The strain along [010] under uniaxial stress needed for a given minimum direct gap of KHf2BiO6 (Pmm2)

Here I looked for the strain along [010] under uniaxial stress that gives KHf2BiO6 (Pmm2) a minimum direct gap of 3.32 eV, allowing a deviation of 0.01 eV. All runs used PW91 in GPAW. The structures were not relaxed with the same method. That step had been done with r2SCAN beforehand. Since the calculations can only be done at -3, -1.5, 0, +1.5 and +3 %, the question really comes down to which of these settings gets closest.

Starting at 0 %, the value is 3.43 eV. The value is too high, but a single run cannot show which way the setting should change. A second run at +1.5 % gives 3.38 eV.

A linear estimate from the last two runs suggests +3.3 %. I ran the nearest available setting, +3 %, and got 3.32 eV. This is close enough to the target of 3.32 eV, and the search ends after three runs.

The table below collects all of these runs, in the sequence in which they were carried out.

| strain (%) | minimum direct gap (eV) |
|---|---|
| 0 | 3.43 |
| 1.5 | 3.38 |
| 3 | 3.32 |